## Solution sheet: pressure and the volume per atom of Ti2AlN (P6_3/mmc)

For Ti2AlN (P6_3/mmc), the volume per atom should be 11.9 Å³, within 0.1 Å³. Which pressure gives this? PBEsol calculations in the unnamed code are used to find out. We can run the calculation at 0, 5, 10 and 15 GPa only.

At 0 GPa, the first run gives 12.9 Å³.
The current value is too high. Physics tells us that pressure lowers the volume per atom. This points to 10 GPa, which gives 12.2 Å³.
From the last two runs, a straight line puts the target at about 14.3 GPa. The nearest setting is 15 GPa. There we get 11.9 Å³.
The search ends here. At 15 GPa, the value is 11.9 Å³, within the tolerance.